# Searching crystals that contain titanium for one with a wanted formation energy

Finding which of the 12 crystals that contain titanium has a formation energy of -2.52 eV/atom, within 0.09 eV/atom, meant calculating the candidates one after the other, which I did with r2SCAN in the unnamed plane-wave code.

The table below lists the volume per atom of each candidate, taken from earlier calculations.

```
candidate           volume per atom (Å³)
Ti3Ir (Pm-3n)                       15.6
Ti2InN (R3m)                        14.3
TiNbGe (P3m1)                       17.5
ZrTiC (R3m)                         15.2
ZrTiPb2O6 (P4/mmm)                  13.3
TiAl2Co (P4/mmm)                    13.6
SrTiO3 (R3c)                        12.0
Ti2NbPbO6 (P4/mmm)                  11.7
Ti2CuIr (P2_1/m)                    14.8
TiNi2Pt (Heusler)                   12.8
TiTaNb2C4 (P2/m)                    11.0
TiGe2 (Cmcm)                        16.1
```

Among crystals that contain titanium, a larger volume per atom has mostly gone with a higher formation energy in earlier results, which helped decide which candidate to try.

I started with ZrTiC, whose formation energy came out at -0.74 eV/atom. Being too high, the result pointed to a crystal with a smaller volume per atom. That was SrTiO3, at 12.0 Å³, with a result of -3.46 eV/atom. From a straight line through the last two results I estimated a volume per atom of about 13.1 Å³, and ZrTiPb2O6, at 13.3 Å³, was the closest one still untried. Its result was -2.58 eV/atom. That matches -2.52 eV/atom, so this crystal is the one the search was after.